This entry looks for a band gap of 5.88 eV, to within 0.30 eV, among 13 crystals that contain fluorine, calculating one candidate at a time with PBEsol in FLEUR. The geometries used here come from an earlier relaxation with LDA. Candidates and their known mean atomic mass:

```
candidate                  mean atomic mass (u)
MgZnF4 (Cmmm)                             27.61
Cu2Ag2PF (P4mm)                           65.47
LiF (rock salt)                           12.97
SrF2 (fluorite)                           41.87
Cs2NaYF6 (Fm-3m)                          49.17
Cs2LiYF6 (Fm-3m)                          47.57
Ag2F (CdI2 type)                          78.25
RbCuF3 (cubic perovskite)                 41.20
NaF (rock salt)                           20.99
AgF (rock salt)                           63.43
Ba2GaFeO4F2 (I4/mmm)                      50.22
RbMgF3 (cubic perovskite)                 33.35
Cs2RbYF6 (Fm-3m)                          55.42
```

Guiding the choice: in earlier results for crystals that contain fluorine, those with a higher mean atomic mass mostly had a smaller band gap.

Starting with RbCuF3, the result is 0.00 eV.

Too low. Next is LiF, which has a lower mean atomic mass (12.97 u), giving 9.78 eV.

A linear estimate from the last two results places the target near a mean atomic mass of 24.23 u. The closest remaining candidate is NaF (rock salt) (20.99 u), which gives 6.60 eV.

The two most recent results, joined by a straight line, point to a mean atomic mass of roughly 22.81 u. MgZnF4, with 27.61 u, is the nearest remaining candidate, and its calculation gave 5.00 eV.

All four runs are done, and the search stops without a crystal that meets the target of 5.88 eV. By the rule we followed and the values in hand, the mean atomic mass should lie between 20.99 u and 27.61 u. Among the candidates not yet tried, none lies there. Best so far: NaF (rock salt), with 6.60 eV.